### Strain along [100] under uniaxial stress as a means of setting the band gap of KSc2AgO4 (C2/m)

Using CP2K and LDA, a series of runs was performed on KSc2AgO4 (C2/m) to locate the strain along [100] under uniaxial stress at which its band gap equals 2.023 eV within 0.020 eV. The geometries were taken from an earlier relaxation performed with PBEsol. Calculations are available only at -3, -1.5, 0, +1.5 and +3 %.

The search begins at 0 %, where the result is 2.271 eV. Being above the target, the first value does not by itself indicate how to proceed, so +1.5 % is tried next and gives 2.314 eV. The last step went in the wrong direction, so the next run is made on the other side, at -3 %, giving 2.024 eV. This result is close enough to the target, within the stated tolerance, and the search ends at this point.

The complete set of runs, in the order in which they were made, is given in the following table.

| strain (%) | band gap (eV) |
|---|---|
| 0 | 2.271 |
| 1.5 | 2.314 |
| -3 | 2.024 |